We search for the biaxial strain in the (001) plane that brings the density of HfTi3O8 (C2/m) to 5.579 g/cm³ within 0.008 g/cm³, using PBE in VASP. Runs are available at 0, +1.2, +2.4 and +3.6 % and at no other setting.

The first run, at +1.2 %, gives 5.523 g/cm³. The value so far is too low. Since stretching a crystal usually lowers its density, the search moves to 0 %, which gives 5.576 g/cm³. The result lies within the tolerance, which ends the search after two runs.